# Looking for the right bulk modulus among crystals that contain lead

Among 17 crystals that contain lead, we calculate the bulk modulus of one candidate at a time with MACE-MPA-0 in MACE 0.3.16, looking for one within 5.0 GPa of 44.4 GPa.

From previous calculations, the candidates have these values of formation energy:

```
candidate      structure  formation energy (eV/atom)
YPbPO             P4/mmm                     -1.2880
Cd3PbS4            Pm-3m                     -0.4757
Si2Ge2PbC           Imm2                      0.4053
Ge7Pb               Pmm2                      0.1006
NbGaPb2O6         P4/mmm                     -1.9526
SnPb4Te5            C2/m                     -0.4066
NbRuPb2O6         P4/mbm                     -1.6813
ZnPdRuPb            P4mm                      0.0279
SrY4PbO8            Amm2                     -3.1599
Si5Ge5Pb2             Pm                      0.1954
Ge2SnPb              R3m                      0.1443
TiSnPb2O6           P4mm                     -1.9968
NbCoPb      half-Heusler                      0.0835
In3Ru2Pb            Pmma                      0.0517
LaTiAlPbO6        P4/nmm                     -2.9184
SrRu2PbO6          Fm-3m                     -1.4578
LaPbBi2           P4/mmm                     -0.5456
```

Among crystals that contain lead, a higher formation energy has mostly gone together with a lower bulk modulus in earlier results. That helps decide which candidate to try.

The first candidate is YPbPO, with a bulk modulus of 95.9 GPa. The result is above the target, so we turn to a crystal with a higher formation energy, namely In3Ru2Pb (0.0517 eV/atom), which gives 87.0 GPa. That is too high, so the next pick has a higher formation energy: Si2Ge2PbC, at 0.4053 eV/atom. It gives 41.8 GPa. That matches the target of 44.4 GPa, so this crystal is the one the search was after.